In this example we wanted to know at which strain along [1-100] under uniaxial stress the minimum direct gap of Ga3InS4 (P3m1) reached 1.231 eV, within 0.030 eV. We answered this with LDA calculations in SIESTA. We could only run calculations at -3, -1.5, 0, +1.5 and +3 %, so we limited the search to these settings.

We began with a run at -3 %, which gave 1.464 eV. We had started at one end of the range, and the result there was already too high. Because no setting lay further out on that side, the search could only continue in the other direction. The next run used 0 % and returned 1.234 eV. Since this was close enough to the target of 1.231 eV, no further runs were needed.